### Picking a crystal from crystals that contain selenium by its band gap

Which of 13 crystals that contain selenium has a band gap of 0.766 eV, within 0.070 eV? To find out, the band gap is calculated with PBEsol+D3 in GPAW 26.7.0, one candidate at a time. All values refer to crystal structures that were relaxed beforehand with PBEsol. The mean atomic mass of all candidates is already available and is shown below.

| candidate | structure | mean atomic mass (u) |
|---|---|---|
| GaAgSeS | Pm | 72.2 |
| Zn3CdSe2S2 | Cmm2 | 66.3 |
| In3SbTe5Se | Cm | 118.3 |
| Zn6TeSe4S | P3m1 | 72.3 |
| CdSe4S | Pmn2_1 | 76.7 |
| Zn6Te5Se | P-3m1 | 92.4 |
| Al2GaInSe6 | Pm | 71.2 |
| LiInSe2 | Pna2_1 | 69.9 |
| Cd6TeSe4S | P3m1 | 95.8 |
| MgZn3Se2S2 | Cmm2 | 55.3 |
| Be2TeSe | P-4m2 | 56.1 |
| InAuTeSe | P4mm | 129.6 |
| Zn3HgSe2S2 | Amm2 | 77.3 |

The choice is guided by a trend seen in earlier results for crystals that contain selenium: those with a higher mean atomic mass mostly have a smaller band gap. The calculation begins with InAuTeSe and returns 0.000 eV. Since the value is below the target, the search moves to a crystal with a lower mean atomic mass, namely In3SbTe5Se (118.3 u), which gives 0.000 eV. Being too low, the result points towards a lower mean atomic mass, so Cd6TeSe4S is tried next. Its mean atomic mass is 95.8 u, and it yields 0.000 eV. The value lies below the target. A lower mean atomic mass is needed, and Zn3HgSe2S2, with 77.3 u, gives 0.748 eV. This result is close enough to the target of 0.766 eV, which makes this crystal the one sought.